I look among 8 films with (110) faces that contain tin for one with an ionisation energy of 4.1 eV, to within 0.1 eV. Each candidate is calculated in turn with PBE in the unnamed plane-wave code. For each candidate the mean nearest-neighbour distance is already known from earlier calculations, as follows.

```
candidate        crystal structure    film  mean nearest-neighbour distance (Å)
SnO2(110)                   rutile  10.2 Å                                2.047
SnS2(110)                    I-42d   8.7 Å                                2.362
SnSe2(110)                   I-42d  13.4 Å                                2.524
HfTiNi2Sn2(110)             Pmn2_1  11.5 Å                                2.542
SnSeS(110)                    Imma  10.8 Å                                2.596
SnPb3Te3Se(110)             P4/mmm   9.7 Å                                3.109
HfSnO4(110)               I4_1/amd   9.6 Å                                2.000
Sn4PbTe4Se(110)               I4mm   9.6 Å                                2.981
```

My choice follows earlier results for films with (110) faces that contain tin, in which a larger mean nearest-neighbour distance mostly came with a lower ionisation energy.

For Sn4PbTe4Se(110), the first candidate, the ionisation energy is 4.4 eV. Since the value is too high, I pick SnPb3Te3Se(110), whose mean nearest-neighbour distance is larger at 3.109 Å. Result: 4.2 eV. This is the crystal sought. Search finished after two runs.